Using SIESTA 5.4.2 with PBE, runs at several settings were made to find the pressure at which the lattice parameter a of InNi2Sb (Heusler) is 6.3105 Å, within 0.0060 Å. Only the settings 0, 2, 4, 6 and 8 GPa were available for the runs.

The search begins at 0 GPa, where the result is 6.4108 Å. Physics gives a clear hint here: pressure usually shortens the lattice parameters. With the value too high, the next setting to try was 4 GPa, and it produced 6.3439 Å. A straight line through the last two runs reaches the target at about 6.0 GPa, so the next run was made at the nearest available setting, 6 GPa, which gives 6.3141 Å. Since this result lies within the tolerance, the search was complete after three runs.